Search among 14 crystals that contain strontium for a formation energy of −0.8490 eV/atom, within 0.1000 eV/atom. Method: PBEsol in GPAW 26.7.0, one candidate per run. Previously calculated volumes per atom of the candidates are as follows.

| candidate | structure | volume per atom (Å³) |
|---|---|---|
| SrRuO3 | I4/mcm | 11.88 |
| SrZnAl2As | P3m1 | 22.82 |
| NaSr2OsS6 | Fm-3m | 22.05 |
| BaSrTi2O6 | Cm | 12.30 |
| Sr2TiMnO6 | P4/mmm | 11.39 |
| SrCaScVO6 | I-4 | 11.71 |
| SrBi2S6 | P-31m | 27.29 |
| BaSrHfTiO6 | Pmm2 | 13.33 |
| SrSi2PbO6 | P4/mmm | 10.04 |
| SrGa2 | P6/mmm | 25.32 |
| Sr3PbO | Pm-3m | 26.91 |
| Sr2CaMoO6 | Fm-3m | 13.87 |
| SrCu2O2 | I4_1/amd | 14.36 |
| SrPb3F8 | Pm-3m | 16.76 |

Guide for the choice: in earlier results on crystals that contain strontium, those with a larger volume per atom mostly had a higher formation energy. Starting with SrPb3F8, the calculation gives −2.7280 eV/atom. The value is too low. SrBi2S6, with a larger volume per atom of 27.29 Å³, comes next and gives −0.3179 eV/atom. The last two results, joined by a straight line, place the target near a volume per atom of 24.97 Å³. SrGa2, with 25.32 Å³, is closest of those left. Result: −0.5032 eV/atom. By a linear estimate from the last two results, the target lies at about 21.64 Å³ in volume per atom. Next is NaSr2OsS6 (22.05 Å³): −0.7801 eV/atom. This crystal matches the target of −0.8490 eV/atom. The search ends after four runs.